Using PBEsol in the unnamed plane-wave code, we look for a crystal with a transverse speed of sound of 2.20 km/s, within 0.03 km/s, among 12 crystals of space group P3m1 that contain sulfur. The candidates are calculated one by one.

Before starting, here is the mean atomic mass of every candidate:

| candidate | mean atomic mass (u) |
|---|---|
| Cd6Se5S | 91.8 |
| Zn3TeS2 | 64.6 |
| Zn4SeS3 | 54.6 |
| Zn5HgTe5S | 99.8 |
| Cd4Hg2SeS5 | 90.8 |
| Mg3Zn3Se2S4 | 46.3 |
| Mg2ZnCdS4 | 44.3 |
| Zn2Cd2TeSe2S | 84.1 |
| Hg4SeS3 | 122.2 |
| Cd4SeS3 | 78.1 |
| MgZnCd2S4 | 55.3 |
| Zn4Te2SeS | 78.5 |

To choose the next candidate, we use a trend seen in earlier results for crystals of space group P3m1 that contain sulfur: those with a higher mean atomic mass mostly have a lower transverse speed of sound.

1. First we calculate Zn3TeS2 and obtain 2.46 km/s.
2. That is too high, so the next candidate should have a higher mean atomic mass: Zn4Te2SeS, with 78.5 u. It gives 2.21 km/s.

That meets the target of 2.20 km/s within the tolerance, so this is the crystal we wanted.